Runs with PBEsol in GPAW were made to find the strain along [110] under uniaxial stress at which PbTe (rock salt) had a density of 8.24 g/cm³, within 0.01 g/cm³. Calculations could be carried out only at 0, +1.5, +3 and +4.5 %.

At 0 %, the first run gave 8.37 g/cm³. At this point the result was too high. It is known that stretching a crystal usually lowers its density. The search therefore moved to +1.5 %, which gave 8.32 g/cm³.

A linear estimate from the last two runs put the target at about +3.9 %, so the next run was made at the nearest available setting, +4.5 %. It gave 8.24 g/cm³. The target was reached at +4.5 %, with 8.24 g/cm³, after three runs.